**Selecting one of the crystals of three elements by its minimum direct gap**

Among 13 crystals of three elements, I looked for one with a minimum direct gap of 1.312 eV within 0.050 eV, calculating the minimum direct gap with r2SCAN in the unnamed code for one candidate at a time.

Earlier calculations provide the formation energy for each of the candidates. These values are collected in the table below.

```json
[
  {"candidate": "LaAgO2 (I4_1/amd)", "formation energy (eV/atom)": -2.31},
  {"candidate": "ScBN2 (P3m1)", "formation energy (eV/atom)": -0.88},
  {"candidate": "MgZn7O8 (P3m1)", "formation energy (eV/atom)": -1.79},
  {"candidate": "AlIn2N3 (C2/m)", "formation energy (eV/atom)": -0.24},
  {"candidate": "LiNbO2 (P6_3/mmc)", "formation energy (eV/atom)": -2.61},
  {"candidate": "Zn3CdO4 (P4/mmm)", "formation energy (eV/atom)": -1.39},
  {"candidate": "Mg3Zn3N4 (P2/m)", "formation energy (eV/atom)": -0.44},
  {"candidate": "VAgS3 (R3c)", "formation energy (eV/atom)": -0.52},
  {"candidate": "Y2Hf2O7 (C2/m)", "formation energy (eV/atom)": -3.75},
  {"candidate": "In2Ge2O7 (Fd-3m)", "formation energy (eV/atom)": -1.84},
  {"candidate": "YIn4N5 (C2/m)", "formation energy (eV/atom)": -0.35},
  {"candidate": "MgZn3O4 (R3m)", "formation energy (eV/atom)": -1.93},
  {"candidate": "NbGaCl6 (R-3)", "formation energy (eV/atom)": -1.32}
]
```

The choice of candidates was guided by earlier results for crystals of three elements, in which a higher formation energy was mostly accompanied by a smaller minimum direct gap. I began with Zn3CdO4 and found a minimum direct gap of 2.175 eV. The value exceeds the target. I therefore chose a candidate with a higher formation energy, namely Mg3Zn3N4 (-0.44 eV/atom), and obtained 1.334 eV. This matches the target of 1.312 eV within the tolerance, so the search ended here after two runs.